This page follows a search among 13 crystals of four elements for a Young's modulus of 231.99 GPa, within 8.00 GPa. Each candidate gets its own r2SCAN+rVV10 calculation in the unnamed code. The following table gives the formation energy of the candidates, taken from earlier calculations.

| candidate | structure | formation energy (eV/atom) |
|---|---|---|
| AlGaPN | P3m1 | -0.5090 |
| Ba3BPO3 | P6_3/mmc | -2.5423 |
| Ca2ZrTiO6 | P4/mmm | -3.4258 |
| LuSc3Au4Sn4 | P-43m | -0.8734 |
| TiSnPb2O6 | P4mm | -2.1300 |
| WMoSe2S2 | P-6m2 | -0.8610 |
| AlInCu2O4 | P-3m1 | -1.7351 |
| ZrTiPb2O6 | P4/mmm | -2.6407 |
| ScAlGa2O6 | P-6m2 | -2.6790 |
| LaBiTe2O | P4/nmm | -1.7377 |
| Mg2ZrTiO6 | P4/mmm | -2.7503 |
| PbSbS2Br | C2/m | -0.6874 |
| Sr2ZrTiO6 | P4/mmm | -3.5517 |

The choice of candidates follows earlier results for crystals of four elements, in which those with a higher formation energy mostly show a lower Young's modulus.

Our first calculation, for LaBiTe2O, yields 50.96 GPa.

The result is too low. Next comes Sr2ZrTiO6, whose formation energy is lower at -3.5517 eV/atom, and it yields 274.30 GPa.

From the last two points, a straight line gave about -3.2081 eV/atom for the formation energy at the target. Ca2ZrTiO6, with -3.4258 eV/atom, was nearest among those left and gave 258.60 GPa.

We need a lower result, so we take ScAlGa2O6, with a higher formation energy of -2.6790 eV/atom. The calculation gives 161.01 GPa.

This is too low, so we move to a crystal with a lower formation energy: Mg2ZrTiO6, with -2.7503 eV/atom. It gives 216.07 GPa.

No untried candidate lies in the range the search now points to. The results and the search rule call for a formation energy between -3.4258 eV/atom and -2.7503 eV/atom. The closest we get is 216.07 GPa, for Mg2ZrTiO6, so the search ends without a match.